Which of 11 crystals that contain cadmium has an elastic constant C44 of 25.8 GPa, within 2.0 GPa? We calculate the elastic constant C44 one candidate at a time with SevenNet-0+D3(BJ) in SevenNet 0.13.0. Known values of the mean nearest-neighbour distance, from earlier calculations, are as follows:

| candidate | structure | mean nearest-neighbour distance (Å) |
|---|---|---|
| Cd4SiSnO8 | F-43m | 1.956 |
| MgCdTe2 | R3m | 2.781 |
| CdHg4S5 | I-4m2 | 2.559 |
| Be4CdSe5 | I-4m2 | 2.267 |
| InCdBiTe | R3m | 2.855 |
| CdS | wurtzite | 2.542 |
| MgZnCd2O4 | P3m1 | 2.036 |
| Ga2CdO4 | spinel | 2.047 |
| Zn2Cd2SeS3 | R3m | 2.425 |
| MgCdSn2O6 | R3 | 2.079 |
| MgCdGe2O6 | R3 | 1.936 |

For crystals that contain cadmium, earlier results link a larger mean nearest-neighbour distance to a lower elastic constant C44 in most cases. Candidates are picked with this in mind.

First, CdHg4S5: the result is 13.5 GPa. The result falls short of the target. We move to a smaller mean nearest-neighbour distance and take Zn2Cd2SeS3 (2.425 Å), which yields 13.2 GPa. Zn2Cd2SeS3 did not follow the expected trend: its result lies further from the target. Other factors besides the mean nearest-neighbour distance matter, and the search continues. Since the value is below the target, we turn to Be4CdSe5, with a smaller mean nearest-neighbour distance of 2.267 Å. It returns 25.1 GPa. That meets the target of 25.8 GPa within the tolerance. The search ends here, after three runs.